## Finding the biaxial strain in the (0001) plane for a set mean nearest-neighbour distance in CoPdSe2 (R-3m)

This entry finds the biaxial strain in the (0001) plane at which the mean nearest-neighbour distance of CoPdSe2 (R-3m) reaches 2.3672 Å, within 0.0010 Å. Calculations with PBE in VASP 6.6.1 supply each value. Only the settings -2.4, -1.2, 0, +1.2 and +2.4 % are available for this search.

The search begins at 0 %, which yields 2.3748 Å. So far the result is too high, and stretching a crystal usually moves its atoms apart. The next run therefore uses −1.2 % and yields 2.3702 Å. The last two runs, joined by a straight line, point to about −2.0 %. The search takes −2.4 %, the nearest available, and obtains 2.3666 Å. This result is close enough to 2.3672 Å, and the search ends after three runs.